Our aim is to tune the pressure until the lattice parameter a of VO2 (P4_2/mnm) equals 4.470 Å within 0.003 Å, with every step computed using HSE12s in the unnamed code. The settings available for the runs are limited to 0, 2.5, 5 and 10 GPa.

The first run, at 0 GPa, gives 4.503 Å. The result up to this point is too high. It is known that pressure usually shortens the lattice parameters, so the setting has to be shifted accordingly, and with 2.5 GPa the calculation gives 4.487 Å.

Drawing a straight line through the two latest results, we expect the target near 5.2 GPa. We therefore run at 5 GPa, the closest setting available, and obtain 4.472 Å. That is within the tolerance around the target of 4.470 Å, which brings the search to an end.